Goal: find the pressure at which the lattice parameter a of TiGe2O6 (C222) equals 5.12 Å to within 0.01 Å. Method: PBEsol calculations in VASP 6.6.1. Only the following settings can be used in a run: 0, 2.5, 5 and 7.5 GPa.

We start at 5 GPa. The result is 5.24 Å. The next run uses 7.5 GPa and gives 5.12 Å. This choice follows from two facts: the value so far is too high, and pressure usually shortens the lattice parameters. The value is close enough to the target of 5.12 Å, so no further run is needed.